## Which of the crystals of space group C2 has the minimum direct gap we want

I used PBE0@PBE in GPAW to find which of 8 crystals of space group C2 reaches a minimum direct gap of 6.14 eV. The tolerance was 0.10 eV, and each run covered one candidate. I took structures that had already been relaxed with PBE. Below is the mean atomic mass of each candidate, known before the search.

\begin{tabular}{lr}
\hline
candidate & mean atomic mass (u) \\
\hline
Ge2CO6 & 28 \\
Si2SnO6 & 30 \\
Sn2CO6 & 38 \\
GaTlTeSe & 120 \\
Na2AlInSi4O12 & 25 \\
LaYTa2O8 & 60 \\
Li2HfMoO6 & 38 \\
In2AsPO8 & 39 \\
\hline
\end{tabular}

For crystals of space group C2, earlier results link the two properties in opposite directions. Those with a higher mean atomic mass mostly have a smaller minimum direct gap. I picked candidates on that basis.

The first candidate is In2AsPO8. Its minimum direct gap comes out as 4.82 eV. The value is too low. Next came Na2AlInSi4O12, with a lower mean atomic mass of 25 u. That gives 6.92 eV. A straight line through the last two results puts the target at a mean atomic mass of about 30 u. Si2SnO6 comes nearest among those left, at 30 u. It gives 6.03 eV. Too low, so I picked Ge2CO6, whose mean atomic mass is lower at 28 u. Its result is 6.12 eV. That settles it, after four runs in total.